### Finding a crystal with a target band gap among crystals of space group I-4

Here the search is over 14 crystals of space group I-4 for a band gap of 3.03 eV, allowing 0.10 eV. The calculations are done one at a time with TPSS in VASP 6.6.1. The atomic positions and cell shapes were taken from a prior r2SCAN relaxation. The table below lists the mean atomic mass of each candidate, which is known in advance.

| candidate | mean atomic mass (u) |
|---|---|
| AlGaCdSe4 | 75.00 |
| Ga2HgSe4 | 93.70 |
| MgCdPb2Sb4 | 129.77 |
| In2CdS4 | 67.18 |
| CdCuGe2P4 | 55.64 |
| Ga2CuAgSe4 | 78.34 |
| Al2CdSe4 | 68.89 |
| KLaZrSnO6 | 48.39 |
| Ga2CuAuSe4 | 89.48 |
| Hf2NbGaO8 | 53.97 |
| MgCdPb2N4 | 75.89 |
| Hf2NbAlO8 | 50.41 |
| ZnIn2Se4 | 87.27 |
| Hf2NbVO8 | 52.40 |

Among crystals of space group I-4, the earlier results show a trend: a higher mean atomic mass mostly comes with a smaller band gap. This tells us where to look.

1. First up is Ga2CuAuSe4, and its band gap is 0.00 eV.
2. That is too low, so the next candidate should have a lower mean atomic mass: KLaZrSnO6, with 48.39 u. It gives 4.06 eV.
3. A linear estimate based on the last two results points to a mean atomic mass of around 58.81 u. I took CdCuGe2P4, whose mean atomic mass of 55.64 u is closest, and got 0.00 eV.
4. A straight line through the last two results puts the target at a mean atomic mass of about 50.23 u. Of the remaining candidates, Hf2NbAlO8 is closest, at 50.41 u, and it gives 3.09 eV.

That is within tolerance, so this crystal is the answer to the search.